Which of 13 crystals that contain sulfur has a band gap of 1.1 eV, within 0.1 eV? The band gap is calculated with HSE06+D3(BJ)-ATM in the unnamed code, one candidate at a time. The atomic positions and cell shapes come from an earlier relaxation with r2SCAN. The following table gives the known mean atomic mass of each candidate.

<table>
<tr><th>candidate</th><th>mean atomic mass (u)</th></tr>
<tr><td>Ag10SbPS8 (Cm)</td><td>74</td></tr>
<tr><td>MoTeS (R3m)</td><td>85</td></tr>
<tr><td>Zn4SeS3 (Pm)</td><td>55</td></tr>
<tr><td>Ag5PS4 (Cmc2_1)</td><td>70</td></tr>
<tr><td>Ca3SiS (P3m1)</td><td>36</td></tr>
<tr><td>Mg3Zn2HgSe2S4 (Cm)</td><td>58</td></tr>
<tr><td>Zn5HgSe2S4 (Cm)</td><td>68</td></tr>
<tr><td>SnTeS (R3m)</td><td>93</td></tr>
<tr><td>Cd4SeS3 (Pm)</td><td>78</td></tr>
<tr><td>GaInS3 (R32)</td><td>56</td></tr>
<tr><td>HfTeS (R3m)</td><td>113</td></tr>
<tr><td>Mg5HgSe2S4 (Cm)</td><td>51</td></tr>
<tr><td>Ag5SbS4 (Cmc2_1)</td><td>79</td></tr>
</table>

We can be guided by a trend seen before in crystals that contain sulfur: those with a higher mean atomic mass mostly have a smaller band gap. A calculation for Cd4SeS3 comes first and yields 1.8 eV. The result is above the target. The next candidate should have a higher mean atomic mass, so we take SnTeS (93 u) and obtain 0.0 eV. A straight line through the last two results puts the target at a mean atomic mass of about 84 u. Of the remaining crystals, MoTeS comes nearest (85 u), and it gives 1.1 eV. This crystal meets the requirement, and we stop here after three runs.